# Search among crystals that contain tin for a target volume per atom

It is to be determined which of 14 crystals that contain tin reaches a volume per atom of 28.172 Å³, with a tolerance of 0.800 Å³. The calculations are run one candidate at a time in SevenNet 0.13.0, with SevenNet-0.

For each candidate, the mean atomic mass is known beforehand. These values are listed here.

```
candidate             mean atomic mass (u)
Ru2SnPb3O9 (P4/mmm)                     72
ScTi6Sn6 (P6/mmm)                       80
PdRuSn8 (I-4c2)                        116
Zn2Sn2SbP3 (C2)                         73
Ba4TlCdSn2 (R-3m)                      138
Ba3SnO (Pm-3m)                         109
BaHfSnPbO6 (I-4)                        74
LaAuSn (P6_3mc)                        152
MgMnNi4Sn2 (P4/mmm)                     69
Ba2NbSnO6 (Fm-3m)                       58
BaGa4Sn (P3m1)                          89
Hf2SnO6 (I4/mmm)                        64
Cd2Sn2TeSe3 (P4/mmm)                   103
TiSiSn2O8 (P3m1)                        37
```

For crystals that contain tin, earlier results indicate that the volume per atom is mostly larger when the mean atomic mass is higher. This trend was applied when selecting candidates.

1. Ba2NbSnO6 is calculated first, and its volume per atom comes out as 14.982 Å³.
2. With the result below the target, Ba3SnO is calculated next, as its mean atomic mass of 109 u is higher. This yields 33.718 Å³.
3. Fitting a straight line to the last two results gives a mean atomic mass of about 94 u. So BaGa4Sn is next, at 89 u. Its result is 24.985 Å³.
4. Following a straight line through the last two results, a mean atomic mass of about 96 u should fit. Cd2Sn2TeSe3, with 103 u, is the nearest remaining and gives 26.880 Å³.

Search outcome: no match. According to the guiding rule and the values computed so far, the wanted crystal should have a mean atomic mass in the range 103 u to 109 u. No candidate left untested falls within this range. The closest value, 26.880 Å³, was given by Cd2Sn2TeSe3.